Search for the share of Pt replaced by Ag that gives PtSi (Pnma) a target lattice parameter a

At which share of Pt replaced by Ag does PtSi (Pnma) have a lattice parameter a of 5.67 Å? A deviation of up to 0.01 Å is accepted. The search uses rev-vdW-DF2 calculations run in CP2K. No runs can be made at settings other than 0, 6.25, 12.5 and 25 %.

Run 1: 6.25 %. Result: 5.69 Å.

The value is too high. A single run cannot show the direction. So a second run is made at 0 %, giving 5.66 Å. This matches the target of 5.67 Å closely enough. The search ends.